The question here was which of the 12 crystals of space group I-4m2 reaches an effective hole mass of 2.51 mₑ to within 0.10 mₑ. I used WC in GPAW and calculated the candidates one after the other. The crystal structures used here had already been relaxed with PBEsol. From earlier calculations, I already knew the band gap of each candidate. These values are listed here:

```
candidate   band gap (eV)
ZnCd2Te2Se           0.57
ScTaO4               2.68
Ga2InAs2P            0.36
Al2GaAsP2            1.39
LuTaO4               2.55
GaIn2P3              0.78
GeSnO4               1.23
BeCd2Te2Se           0.92
Al2GaP2N             0.39
TaAlO4               2.28
YTaO4                2.54
NbVBi2O8             2.55
```

I chose the next candidate based on earlier results for crystals of space group I-4m2, where a larger band gap usually comes with a larger effective hole mass.

1. The search started with ZnCd2Te2Se, whose effective hole mass turned out to be 0.14 mₑ.
2. To bring the result up, I went to TaAlO4, which has a larger band gap (2.28 eV). Its result was 2.54 mₑ.

This crystal is the one I was looking for, so the search ended there.